### Picking one of the sheets that contain aluminium by its band gap

The question here is which of 8 sheets that contain aluminium has a band gap of 1.02 eV, within 0.10 eV, where the band gap is calculated with PBE+D3(BJ) in the unnamed plane-wave code one candidate at a time.

We start from the mean nearest-neighbour distance of each candidate, which earlier calculations provide, as shown in the following table.

| candidate | form | mean nearest-neighbour distance (Å) |
|---|---|---|
| Al2SeS | 3 layers | 2.3830 |
| AlBr3 | 3 layers | 2.5090 |
| Li3AlGa2S6 | 2 layers | 2.3254 |
| AlPd5I2 | single layer | 2.6976 |
| AlGaTe2 | single layer | 2.5786 |
| Al2GaInTeSe3 | 4 layers | 2.4970 |
| AlCl3 | single layer | 2.3338 |
| AlGa2In3Se3S3 | single layer | 2.4909 |

The choice is guided by a pattern seen in earlier results for sheets that contain aluminium: a larger mean nearest-neighbour distance mostly comes with a smaller band gap.

1. A first calculation for Al2SeS gives a band gap of 1.49 eV.
2. The target lies below this value. The next crystal should have a larger mean nearest-neighbour distance, and Al2GaInTeSe3, at 2.4970 Å, is chosen. Its result is 0.97 eV.

That matches the target of 1.02 eV closely enough, and this crystal is the one the search was after.